Searching among crystals of space group R3m for a given elastic constant C13

We are given 12 crystals of space group R3m and wish to find one whose elastic constant C13 lies within 4.00 GPa of 36.10 GPa. The elastic constant C13 is computed for a single candidate at a time, with PET-OMAD-S in UPET. Earlier calculations have provided the mean nearest-neighbour distance for every candidate. These are collected in the following table.

```
candidate,mean nearest-neighbour distance (Å)
AlGa3Bi4,2.7394
Sc3GaInN5,2.2145
TaVMoC2,2.1004
ZrNbC,2.2090
CaZnGaPt,2.6383
TaGaGeC,2.1281
AlIn4As5,2.5793
Si4GePbN8,1.8855
ZnGeN2,1.8726
Si6SnC,2.1520
HfTiN2,2.0129
Si5Sn3,2.4544
```

For crystals of space group R3m, earlier results indicate that the elastic constant C13 is mostly lower where the mean nearest-neighbour distance is larger. We let this steer the search.

For the first candidate, TaGaGeC, we obtain an elastic constant C13 of 115.46 GPa. Too high, so a larger mean nearest-neighbour distance is wanted. We take AlIn4As5 (2.5793 Å), which yields 31.75 GPa. To bring the value up, we move to Si5Sn3, whose mean nearest-neighbour distance of 2.4544 Å is smaller. Its result is 35.94 GPa. That matches the target of 36.10 GPa, so this crystal is the one sought.